Searching crystals of four elements for a given formation energy

One of 15 crystals of four elements is to be found whose formation energy is -2.12 eV/atom, to within 0.10 eV/atom. LDA calculations in Quantum ESPRESSO 7.5 treat one candidate at a time.

The mean atomic mass of each candidate is already known:

\begin{tabular}{lrr}
\hline
candidate & structure & mean atomic mass (u) \\
\hline
Cd4SnTe2S3 & I4mm & 92.0 \\
Zn3CdTe2S2 & P3m1 & 78.5 \\
Hf2NbCr2N5 & R3m & 62.4 \\
Ga4TeSeS2 & P3m1 & 68.7 \\
CrAlMoC & P6\_3mc & 46.7 \\
Mg3Hg2Te3S2 & Cm & 92.1 \\
ZrCo6Si2Ge4 & P-6m2 & 60.9 \\
LiLaNb2O7 & I-4m2 & 40.3 \\
FeCoNi4Pt2 & Pmmm & 92.5 \\
Sr2HfPbO6 & Amm2 & 65.7 \\
La2AlGaO6 & P4/mmm & 47.1 \\
SrCaRu2O6 & I-42m & 42.6 \\
BaCaRu2O6 & Imm2 & 47.6 \\
Cs2LiSbBr6 & P4/mmm & 87.4 \\
Hf2TiNbO8 & Pmmm & 52.1 \\
\hline
\end{tabular}

For crystals of four elements, a higher mean atomic mass has mostly gone with a higher formation energy in earlier results, and the choice follows this.

The first candidate is ZrCo6Si2Ge4. Its formation energy comes out as -0.52 eV/atom. Too high, so next a crystal with a lower mean atomic mass: LiLaNb2O7, at 40.3 u. It gives -3.16 eV/atom. The last two results give a linear estimate of about 48.4 u for the mean atomic mass. Among the rest, BaCaRu2O6 (47.6 u) is nearest. It gives -2.12 eV/atom. BaCaRu2O6 gives -2.12 eV/atom and meets the target. In all, three runs were needed.